The question addressed here is the biaxial strain in the (010) plane needed for the band gap of Sc2SiGeO7 (Cm) to reach 4.206 eV within 0.009 eV. It is answered by PBE calculations run in Quantum ESPRESSO 7.5. Calculations are available only at 0, +0.8, +1.6 and +2.4 %.

The search starts at +1.6 %, where the result is 4.289 eV. Since the result is too high and its dependence on the setting is not yet known, a second run follows at +2.4 %. It yields 4.209 eV. This lies within the tolerance, and the search ends after two runs.